Using VASP with PBEsol, we search for the strain along [001] under uniaxial stress at which the density of LaAlO3 (Imma) equals 6.510 g/cm³ within 0.005 g/cm³. The set of available settings is limited to -1, 0, +1 and +2 %.

The first run, at 0 %, gives 6.583 g/cm³. At this stage the value is too high. We know that stretching a crystal usually lowers its density, so we move to +2 % and obtain 6.511 g/cm³. This is within the tolerance, so the search stops here.